Which pressure gives BaCaZr2O6 (P4/mmm) a lattice parameter c of 8.2669 Å, within 0.0080 Å? Runs with PBE in GPAW are carried out until this is settled. Each run must use one of the following settings: 0, 2.5, 5 and 10 GPa.

A first calculation is made at 0 GPa. The result is 8.3476 Å.

It is known that pressure usually shortens the lattice parameters. With the present value too high, the search therefore continues with 2.5 GPa, and the result is 8.3030 Å.

According to a straight line through the last two points, the target lies at roughly 4.5 GPa. At 5 GPa, the nearest available setting, the value is 8.2614 Å.

This agrees with the target of 8.2669 Å within the tolerance, which concludes the search after three runs.

The following table records each of the preceding runs, arranged in the order in which they were made.

| pressure (GPa) | c (Å) |
|---|---|
| 0 | 8.3476 |
| 2.5 | 8.3030 |
| 5 | 8.2614 |